Among 8 crystals of space group P6_422, which one reaches a band gap of 4.9 eV, within 0.2 eV? Candidates are calculated one by one with HSE06@PBE in GPAW. Structures came from an earlier relaxation with PBE.

Below is the mean atomic mass of each candidate, which is known in advance.

| candidate | mean atomic mass (u) |
|---|---|
| SiO2 | 20 |
| ZnS | 49 |
| MgTe | 76 |
| GeO2 | 35 |
| HfO2 | 70 |
| ZnTe | 96 |
| ZnO | 41 |
| ZnSe | 72 |

Among crystals of space group P6_422, a higher mean atomic mass mostly goes with a smaller band gap, at least in earlier results. That is a useful guide here. Starting with ZnS, the result is 2.5 eV. Too low. Moving to a lower mean atomic mass, the next candidate is SiO2 at 20 u, giving 7.4 eV. The last two results, joined by a straight line, reach the target at a mean atomic mass of about 35 u. So next is GeO2, with 35 u, giving 4.9 eV. It falls within the tolerance, so the crystal has been found.